Crystal selection by band gap among crystals that contain gallium

This search determines which of 13 crystals that contain gallium reaches a band gap of 3.2 eV within 0.1 eV. The band gap is obtained with LDA in Quantum ESPRESSO, for one candidate per run. The crystal structures were relaxed beforehand with r2SCAN.

The mean atomic mass of each candidate is already known and is listed below.

```
candidate,structure,mean atomic mass (u)
AlGa2N3,Cm,34.74
Ga3B2P4N,R3m,36.87
MgGaInO4,R3m,38.98
Ga4SbAs3,P-43m,78.18
Sc6Al3GaIn2N12,P-1,34.09
MgGaInSe4,R3m,74.96
ZnGa2In2CuO8,Pm,44.71
Al2Ga2Sb3As,R3m,79.20
MgGaInS4,R3m,48.16
Ga4PN3,Pm,43.99
ScAl2Ga3N6,Cm,32.68
MgScGaO4,R3m,29.00
GaB2P3,P3m1,30.71
```

The choice is guided by earlier results for crystals that contain gallium: in these, the band gap is mostly smaller where the mean atomic mass is higher.

The first candidate is Al2Ga2Sb3As. Its band gap is 0.1 eV. Since the value falls short of the target, the search moves to a lower mean atomic mass. Sc6Al3GaIn2N12, at 34.09 u, gives 1.3 eV. To raise the result, GaB2P3 is chosen, whose mean atomic mass is lower (30.71 u). Its value is 0.0 eV. The result for GaB2P3 moved away from the target, contrary to the rule of thumb. Mean atomic mass therefore does not determine the outcome alone. The search continues. To raise the result, MgScGaO4 is chosen, whose mean atomic mass is lower (29.00 u). Its value is 3.2 eV. This crystal meets the criterion, which concludes the search.